At which strain along [110] under uniaxial stress does the Debye temperature of Li3Sb (Fm-3m) come to 361.84 K, within 0.50 K? This is answered with PBEsol in Quantum ESPRESSO. The calculations cover only the settings -1.6, -0.8, +0.8 and +1.6 %.

The first setting is -1.6 %. It gives 364.16 K. Too high a result at the end of the range leaves only one direction open. The first run gave such a result. The next run therefore uses +0.8 %. It yields 357.32 K.

By a linear estimate from the last two runs, the target lies at about -0.79 %. The next run is at -0.8 %, the closest setting. It gives 361.84 K. This is within the tolerance. The search ends here.